Among 10 films with (100) faces, we seek one whose electron affinity is 4.85 eV, to within 0.05 eV. Runs in the unnamed plane-wave code with HISS give the electron affinity candidate by candidate. The crystal structures come from an earlier relaxation with HSE06.

Earlier calculations give the band gap of each candidate:

| candidate | crystal structure | film | band gap (eV) |
|---|---|---|---|
| Ag2SiSe3(100) | Cmc2_1 | 18.0 Å | 2.39 |
| SrS3(100) | Aea2 | 16.9 Å | 2.66 |
| Zn2GaNO2(100) | Cmc2_1 | 14.4 Å | 3.59 |
| Sr2TiO4(100) | I4/mmm | 7.7 Å | 4.35 |
| Sr2MgSb2(100) | Cmc2_1 | 7.1 Å | 0.89 |
| TeO2(100) | P2_12_12_1 | 8.6 Å | 4.32 |
| TaZn2N3(100) | Cmc2_1 | 4.9 Å | 3.67 |
| CdHg2Se2S(100) | Cmc2_1 | 19.2 Å | 1.51 |
| Ba2HfSe4(100) | I4/mmm | 12.8 Å | 1.69 |
| Ag3AsS4(100) | Pmn2_1 | 3.9 Å | 3.21 |

In films with (100) faces, a larger band gap usually comes with a smaller electron affinity, according to earlier results. The search relies on this. The first calculation treats Zn2GaNO2(100) and yields 3.15 eV. The result falls short of the target. We move to a smaller band gap and pick CdHg2Se2S(100) (1.51 eV), which gives 4.86 eV. That is within the tolerance, so this crystal is the one sought. The search stops here.